The goal is a volume per atom of 12.456 Å³, within 0.030 Å³, for TaCo3 (Cu3Au type). The setting to adjust is the biaxial strain in the (111) plane, and each run uses CHGNet 0.3.0 in the chgnet package. You may choose from -1.5, 0, +1.5 and +3 %, and no other settings are possible.

We start at -1.5 % and obtain 11.921 Å³. So far the result is too low, and it is known that stretching a crystal usually gives it more volume. The search therefore continues with +1.5 % and obtains 12.251 Å³.

Next, a linear estimate from the last two runs gives about +3.4 %, so the run is made at +3 %. It gives 12.448 Å³. The target of 12.456 Å³ is now met within the tolerance, and the search is complete.